Here the biaxial strain in the (0001) plane is varied until the calculated volume per atom of NiPtRu2 (P3m1) lies within 0.010 Å³ of 13.171 Å³. All runs use r2SCAN in VASP. Calculations are limited to a fixed set of settings, namely -1.5, -1, -0.5 and 0 %.

At 0 %, the starting point, the result is 13.401 Å³. It is known that stretching a crystal usually gives it more volume. With the value so far too high, the workflow continues on the side this indicates and calculates −1 %, which yields 13.244 Å³. A linear estimate based on the last two runs gives about −1.46 %, and the run at the nearest available setting, −1.5 %, results in 13.166 Å³. After three runs, the setting −1.5 % gives 13.166 Å³, close enough to 13.171 Å³ to end the search.